Which of the crystals that contain ruthenium reaches the wanted longitudinal speed of sound

The aim is to find, among 10 crystals that contain ruthenium, a crystal whose longitudinal speed of sound is 7.1 km/s to within 0.1 km/s. The longitudinal speed of sound was computed with MACE-MPA-0 in MACE, one candidate at a time. For all candidates, the mean atomic mass is already known. The values are given in the following table.

```
candidate           mean atomic mass (u)
Ga3Ru5 (Cmmm)                         89
TaVRuW (F-43m)                       129
Sr3Ti2RuO9 (P-3m1)                    40
BaCuRuAs2 (I-4m2)                     90
CoRu2Si6 (Immm)                       48
Ru3Mo (Cu3Au type)                   100
Ru2Os2GeSn3 (P1)                     126
NiPtRu2 (Cm)                         114
Ni3RuSi2Ge2 (Pm)                      60
RhRu3 (Cu3Au type)                   102
```

Among crystals that contain ruthenium, a higher mean atomic mass mostly goes with a lower longitudinal speed of sound, according to earlier results. This guides which candidate to try next.

The first candidate is NiPtRu2, whose longitudinal speed of sound comes out as 5.6 km/s. The value lies below the target. A crystal with a lower mean atomic mass is therefore next: Ni3RuSi2Ge2, whose mean atomic mass is 60 u. It gives 5.7 km/s. This is below the target, so we turned to Sr3Ti2RuO9, whose mean atomic mass of 40 u is lower. Its result is 7.1 km/s. That matches the target of 7.1 km/s, so this is the crystal sought, found after three runs.